A target lattice parameter b of 9.47 Å, with a tolerance of 0.01 Å, is set for MgZn2O3 (Imm2). The required pressure is located by calculations with rigid-ion Morse in LAMMPS. Runs are restricted to 0, 5, 10 and 15 GPa.

A first run is made at 0 GPa and gives 9.66 Å. Because pressure usually shortens the lattice parameters, and the value so far is too high, the search was moved to 10 GPa. A value of 9.47 Å was found. This is within the tolerance, and the search ends after two runs.